Target: a volume per atom of 25.40 Å³ ± 0.01 Å³ for Si3Ge8Sn3 (Cm). The setting varied is strain along [001] under uniaxial stress, and each run is a SevenNet-0 calculation in SevenNet. The available settings are limited to 0, +0.75, +1.5 and +2.25 %.

Starting at 0 %, the value obtained is 25.29 Å³.

The current value is too low, and stretching a crystal usually gives it more volume. The search therefore continued with +1.5 %, which produced 25.36 Å³.

From a linear estimate the target should lie at roughly +2.36 %. The run is made at +2.25 %, the closest available setting, and returns 25.40 Å³.

The value is accepted, being within the tolerance, and the search ends.